The question is which of 12 crystals that contain zinc has a band gap of 2.03 eV, within 0.10 eV. I calculated the band gap with PBEsol in Quantum ESPRESSO, one candidate at a time.

From earlier calculations we already know the formation energy of every candidate:

| candidate | formation energy (eV/atom) |
|---|---|
| MgSc4ZnO8 (F-43m) | −3.19 |
| Zn6BeHgS8 (P3m1) | −0.74 |
| Sr2ZnMoO6 (Fm-3m) | −2.43 |
| ZnCd3S4 (Cm) | −0.66 |
| Zn5CdO6 (P3m1) | −1.37 |
| SrCa3Zn2N4 (Amm2) | −0.75 |
| Zn3CuSbO6 (R-3c) | −1.11 |
| LiZnAlF6 (P312) | −3.01 |
| TiZnN2 (I-42d) | −0.96 |
| Ca4ZnCdN4 (Cmmm) | −0.72 |
| MgZn2SeS2 (Imm2) | −0.94 |
| Zn2SiO4 (I-42d) | −2.09 |

For crystals that contain zinc, earlier results suggest that those with a higher formation energy mostly have a smaller band gap. That helps narrow down which candidate to try.

Zn5CdO6 comes first, at 0.16 eV. The value falls short, so the search moves to a lower formation energy. Sr2ZnMoO6, with −2.43 eV/atom, comes out at 2.04 eV. It's within the tolerance, so this is the one. Total: two runs.